# Which share of Te replaced by Se gives Cd4HgTe5 (Imm2) the wanted Debye temperature

Question: which share of Te replaced by Se brings the Debye temperature of Cd4HgTe5 (Imm2) to 152.7 K, within 0.8 K? Method: PET-OMat-S+D3(BJ) in UPET 0.3.1. Only 40, 60, 80 and 100 % can be used as settings.

The search starts at 80 %. The result there is 159.1 K.

This is too high. One run does not show which way to go, so a second run is made at 60 %. It gives 152.7 K.

This is within the tolerance of the target. The search ends.